At which strain along [100] under uniaxial stress does the volume per atom of Ag2SnPbS4 (C2/m) reach 21.231 Å³, within 0.009 Å³? This is determined by calculations with PET-MAD-S 1.6 in UPET 0.3.1. No settings other than -1.6, -0.8, 0, +0.8 and +1.6 % were considered in the calculations.

At 0 %, the first run yields 21.273 Å³. The next run used −1.6 %, which gave 21.185 Å³. This setting was chosen on the side indicated by physics, since stretching a crystal usually gives it more volume and the preceding value was too high. The last two runs, joined by a straight line, place the target at about −0.76 %. At −0.8 %, the nearest setting available, 21.232 Å³ is obtained. The target 21.231 Å³ is thereby reached within the tolerance, and no further runs were made.